You want to know what pressure brings the lattice parameter a of CoNi3Si8 (Pmmm) to 3.685 Å, give or take 0.005 Å. I find out with LDA in CP2K. I can run the calculations at 0, 5, 10 and 15 GPa and at no other settings.

The first result, at 15 GPa, is 3.673 Å. At this point the result is too low, and pressure usually shortens the lattice parameters. That points to 5 GPa, and the run there gives 3.727 Å. The results at 5 GPa and 15 GPa lie on either side of the target, so 10 GPa is next. It gives 3.700 Å. Although 3.685 Å falls between the results for the neighbouring settings 10 GPa and 15 GPa, neither of them comes within the tolerance, so the search ends without a match. Of the two, 15 GPa comes closest with 3.673 Å, and interpolating linearly between them puts the target near 12.8 GPa.